Matching a desired band gap across films with (110) faces that contain nitrogen

We seek, among 10 films with (110) faces that contain nitrogen, a crystal whose band gap equals 1.212 eV to within 0.090 eV, calculating the band gap of each candidate in turn with Quantum ESPRESSO 7.5 using PBEsol.

For each of the candidates, the mean nearest-neighbour distance has already been calculated in earlier work, and these values are collected in the table below.

| candidate | crystal structure | film | mean nearest-neighbour distance (Å) |
|---|---|---|---|
| CdCN2(110) | I-42d | 10.3 Å | 1.45 |
| ZrNF(110) | half-Heusler | 7.3 Å | 2.08 |
| TiCrN2(110) | P4/mmm | 4.2 Å | 1.97 |
| AlN(110) | rock salt | 17.2 Å | 1.98 |
| YSc4N5(110) | I4/mmm | 9.1 Å | 2.19 |
| Ti3Nb2N5(110) | I4/mmm | 4.3 Å | 2.09 |
| Al2SbN(110) | – | 9 Å, N at the surface | 2.15 |
| GaN(110) | zinc blende | 4.8 Å | 1.87 |
| Ti2N(110) | I4_1/amd | 7.3 Å | 1.99 |
| Mg3BN3(110) | P4/mmm | 10.9 Å | 1.75 |

Earlier results for films with (110) faces that contain nitrogen show that those with a larger mean nearest-neighbour distance mostly have a smaller band gap, and this trend guided the choice of candidates.

Ti3Nb2N5(110) is taken as the first candidate and yields 0.000 eV. The value lies below the target, which points to a candidate whose mean nearest-neighbour distance is smaller. For GaN(110), with 1.87 Å, the result is 1.293 eV. This value matches the target of 1.212 eV within the tolerance, so this crystal is the one sought.